I had 11 crystals that contain molybdenum and wanted one with a minimum direct gap of 1.443 eV, give or take 0.030 eV. Using PBE in CP2K, I calculated the minimum direct gap for one candidate after another. The structures themselves come from an earlier relaxation with rev-vdW-DF2. Here is the mean atomic mass of each candidate, known in advance:

```
candidate        mean atomic mass (u)
Mo4Te5Se3 (Pm)                 104.89
WMo3O8 (P-6m2)                  49.97
WMoTeSe3 (P3m1)                107.38
WMo2O6 (P3m1)                   52.41
WMo2Se6 (P3m1)                  94.40
WMo2Te6 (P3m1)                 126.82
WMo2S6 (P3m1)                   63.12
WMoO6 (Pm)                      46.97
WMoTe4 (P-3m1)                 131.70
WMo3S8 (P-6m2)                  60.68
WMoSe3S (P3m1)                  91.46
```

Earlier results for crystals that contain molybdenum show that those with a higher mean atomic mass mostly have a smaller minimum direct gap, and I used this to guide my choice.

1. I started with Mo4Te5Se3, which gives 0.896 eV.
2. The value is too low, so the next candidate has a lower mean atomic mass: WMo3S8, at 60.68 u, giving 1.523 eV.
3. By a straight line through the last two points, the target should lie at a mean atomic mass near 66.32 u. I chose WMo2S6 (63.12 u) and got 1.528 eV.
4. With WMo2S6, the value went the wrong way despite the rule of thumb. Clearly the mean atomic mass is not the whole story, and the search continues. Since the value is too high, I chose WMoSe3S, with a mean atomic mass of 91.46 u, which is higher. The result is 1.424 eV.

This is the crystal I was looking for, and the search ends after four runs.